### Screening crystals that contain gallium for a set mean nearest-neighbour distance

Using r2SCAN in GPAW 26.7.0, we calculate the mean nearest-neighbour distance of 10 crystals that contain gallium, one at a time, until we find one at 2.696 Å within 0.020 Å.

The following table gives the known mean atomic mass for every candidate.

\begin{tabular}{lrr}
\hline
candidate & structure & mean atomic mass (u) \\
\hline
GaCu6Bi & Pmm2 & 82 \\
Ga2AsP & P-4m2 & 61 \\
Mg2GaCuTe4 & I-42m & 87 \\
AlGa5As2N4 & P3m1 & 48 \\
ZnGa2S4 & I-4 & 48 \\
LiGaHg2Te4 & I-4 & 124 \\
Y2GaInS6 & P-6m2 & 55 \\
Ga5InAs3P3 & Cm & 65 \\
GaIn2As2P & P3m1 & 80 \\
GaMo3 & Cmmm & 89 \\
\hline
\end{tabular}

When choosing among crystals that contain gallium, it helps that a higher mean atomic mass has mostly gone with a larger mean nearest-neighbour distance in earlier results for such crystals. We let this guide the search.

The first candidate is GaCu6Bi, and its mean nearest-neighbour distance comes out at 2.555 Å.

Too low. The next candidate should have a higher mean atomic mass, so we pick GaMo3, with 89 u, and get 2.683 Å.

This crystal matches the target of 2.696 Å, so the search ends after two runs.